**Which of the crystals that contain lanthanum has the wanted bulk modulus**

I want to find, among 9 crystals that contain lanthanum, one with a bulk modulus of 87.9 GPa within 6.0 GPa. Each candidate is calculated separately with LDA in VASP.

From earlier calculations, the candidates have the following mean nearest-neighbour distances.

| candidate | structure | mean nearest-neighbour distance (Å) |
|---|---|---|
| LaSn3 | Cu3Au type | 3.322 |
| LaSc | P4/mmm | 3.324 |
| La2ScAlO6 | P4/mmm | 2.053 |
| CaLa | P4/mmm | 3.557 |
| LaScO3 | P-6m2 | 2.190 |
| LaLu3N4 | Pm-3m | 2.413 |
| LaY2BiSe4 | P4/mmm | 2.932 |
| LaS | rock salt | 2.885 |
| LaSc3 | Cu3Au type | 3.280 |

Among crystals that contain lanthanum, a larger mean nearest-neighbour distance has mostly gone with a lower bulk modulus in earlier results, and this guides my choice. I begin with LaY2BiSe4 and get a bulk modulus of 77.9 GPa. The result is below the target. Next I try LaLu3N4, whose mean nearest-neighbour distance is smaller (2.413 Å), and obtain 178.3 GPa. A linear estimate from the last two results gives a mean nearest-neighbour distance of about 2.880 Å. The closest remaining candidate is LaS (2.885 Å), which yields 95.8 GPa. I made three runs in total. Taken together with the guiding rule, they narrow the mean nearest-neighbour distance of the wanted crystal to the range between 2.885 Å and 2.932 Å. Among the candidates still untried, none has a mean nearest-neighbour distance there, so I end the search without a result. The closest value was 95.8 GPa, for LaS.